The strain normal to the plane of NaLiTi2O4 (C2/m) should come to 1.01 %, within 0.09 %. The biaxial strain in the (001) plane that achieves this is sought with PBEsol in VASP. The available settings are -2, -1, +1 and +2 %, and nothing in between can be run.

The first run, at +1 %, gives -0.44 %. Current value: too low. It is known that a crystal that is stretched in a plane usually gets thinner across it. Accordingly, -2 % comes next and gives 0.99 %. Here the search ends, since the result is within the tolerance.